For Pd (fcc), the share of Pd replaced by Au is sought at which the entropy at 298 K equals 37.4 J/(K·mol of atoms), with a tolerance of 0.7 J/(K·mol of atoms). The values are obtained from calculations with PET-OMAD-S in UPET 0.3.1. Calculations can be performed only at the following settings: 0, 25, 50, 75 and 100 %.

At 50 %, the first run produces a value of 40.0 J/(K·mol of atoms).

This value is too high, and a single run does not indicate in which direction to proceed. A second run is therefore made at 25 %, giving 37.4 J/(K·mol of atoms).

With this result the target of 37.4 J/(K·mol of atoms) is met within the tolerance, and the search is complete.